**Finding a specified formation energy among crystals that contain palladium**

This protocol describes a search through 13 crystals that contain palladium for a formation energy of -0.152 eV/atom, within 0.020 eV/atom. The candidates are calculated one by one with VASP at the PBE level. The following table gives, for each candidate, the volume per atom as found in earlier calculations.

| candidate | structure | volume per atom (Å³) |
|---|---|---|
| K4PdPtF12 | R-3m | 16.9 |
| Ni3Pd2 | C2/m | 12.8 |
| CoNi3Pd2 | Amm2 | 12.5 |
| NbV2Ni4Pd5 | Pmmn | 13.6 |
| Ni2PdSn | F-43m | 14.4 |
| Pd5SiSn | R3m | 16.8 |
| Pd3Bi2S2 | C2/m | 21.8 |
| In3Pd2 | P-3m1 | 20.7 |
| MnFeNiPd | Pmmm | 13.1 |
| Fe3Pd2 | I4/mmm | 13.4 |
| NiPdW2 | Pmmm | 14.5 |
| SrPdPt4 | P-6m2 | 19.0 |
| CoPdPt2Si8 | R-3m | 15.4 |

Among crystals that contain palladium, a larger volume per atom mostly goes with a lower formation energy, as earlier results show. We use this to choose which candidate to calculate.

Run 1: Ni3Pd2, which gives 0.038 eV/atom. Too high. The next candidate should have a larger volume per atom, so we take NbV2Ni4Pd5, whose volume per atom is 13.6 Å³. Result: -0.219 eV/atom. A straight line through the last two results puts the target at a volume per atom of about 13.4 Å³. Of the remaining candidates, Fe3Pd2 (13.4 Å³) comes nearest. It gives -0.045 eV/atom. At this point the protocol stops. The rule we followed, together with the results collected so far, places the volume per atom of the wanted crystal between 13.4 Å³ and 13.6 Å³. No candidate that remains untried has a volume per atom in that interval. The nearest value we obtained was -0.219 eV/atom, for NbV2Ni4Pd5.